Tuning the lattice parameter a of Cd4Te3Se (Amm2) by means of the share of Te replaced by S

This workflow searches for the share of Te replaced by S that brings the lattice parameter a of Cd4Te3Se (Amm2) to 4.53 Å (tolerance 0.02 Å). Each run is a PET-OMAD-S calculation in UPET. The workflow supports runs at the following settings only: 0, 33.3, 66.7 and 100 %.

We start at 33.3 %, which gives 4.39 Å. This is too low, and one run does not show which way to go, so a second run is made at 66.7 %. It gives 4.28 Å.

That step was in the wrong direction. A run at 0 % instead returns 4.52 Å. The result is close enough to 4.53 Å, and the search stops here after three runs.